The biaxial strain in the (010) plane is varied until the strain normal to the plane of TaMo3Se8 (Imm2), calculated with GFN1-xTB in tblite, lies within 0.020 % of -0.102 %. The choice is limited to -1, -0.5, +0.5 and +1 %, since runs are possible only there.

At +1 %, the first run gives -0.220 %. -0.5 % comes next and gives 0.121 %. It was chosen because the value so far is too low and a crystal that is stretched in a plane usually gets thinner across it. By a straight line through the last two points the target lies at about +0.48 %. The run at +0.5 %, nearest to it, gives -0.110 %. This is within the tolerance, so the search ends after three runs.